To find out which biaxial strain in the (100) plane gives NaLi3H4 (Pmmm) an in-plane stress of −1.392 GPa, within 0.100 GPa, we carry out a series of PBE calculations in Quantum ESPRESSO. Calculations are available only at the following settings: -1.5, -0.75, +0.75 and +1.5 %.

Starting at +1.5 %, the result is 1.249 GPa.

With the result too high, we can rely on a simple physical fact: more stretching needs more tensile stress. The setting that this suggests next is +0.75 %, and it gives 0.651 GPa.

Drawing a straight line through the two most recent results, the target lies at roughly −1.81 %. At the nearest setting, −1.5 %, the result is −1.345 GPa.

This is close enough to −1.392 GPa to end the search, which took three runs in total.